**AlAs (NiAs type): lattice parameter a against share of As replaced by Sb**

The lattice parameter a of AlAs (NiAs type) should come to 3.8435 Å, within 0.0200 Å. Runs with MACE-MPA-0 in MACE 0.3.16 search for the share of As replaced by Sb that gives it. We can run at 0, 33.3, 66.7, 83.3 and 100 % only.

First run at 0 %: 3.7294 Å. The opening run took the outermost setting and fell short of the target. This leaves a single direction open. Moving to 33.3 % gives 3.8423 Å. This meets the target of 3.8435 Å within tolerance, and no further runs are needed.